Searching films with (10-10) faces for a target electron affinity

We search 15 films with (10-10) faces for one with an electron affinity of 3.6 eV, within 0.1 eV. Each candidate is calculated in turn with PBE in SIESTA. All calculations start from structures relaxed with PBEsol. Here are the band gaps of the candidates, from calculations done before.

```
candidate	crystal structure	film	band gap (eV)
Sc2GaInO6(10-10)	P-3m1	11.7 Å	2.1
Li2HfF6(10-10)	P-31m	8.6 Å	7.7
CaMgO2(10-10)	R-3m	5.5 Å	2.4
HgTe(10-10)	wurtzite	8.0 Å	1.0
LiNbS2(10-10)	P6_3/mmc	5.8 Å	0.2
ZrSiC2(10-10)	P6_3mc	5.7 Å	0.2
InN(10-10)	wurtzite	9.2 Å	0.5
MgTe(10-10)	wurtzite	11.9 Å	2.7
Mg2ZnO3(10-10)	P-3m1	5.2 Å	1.4
SiGe(10-10)	wurtzite	16.9 Å, H-capped	0.7
GaN(10-10)	wurtzite	5.5 Å	2.0
ScAl2Ga3N6(10-10)	P31m	14.5 Å	2.4
ScAlN2(10-10)	R-3m	3.5 Å	1.8
Al2InN3(10-10)	–	8 Å, In at the surface	0.6
BaP2C(10-10)	R-3m	9.0 Å	0.9
```

Earlier results for films with (10-10) faces show that those with a larger band gap mostly have a smaller electron affinity. This guides the choice of candidates.

1. The first candidate is ScAl2Ga3N6(10-10), and its electron affinity comes out as 3.4 eV.
2. That falls short. A crystal with a smaller band gap is next, namely GaN(10-10) at 2.0 eV, giving 3.6 eV.

The search ends here, since this crystal is the one sought.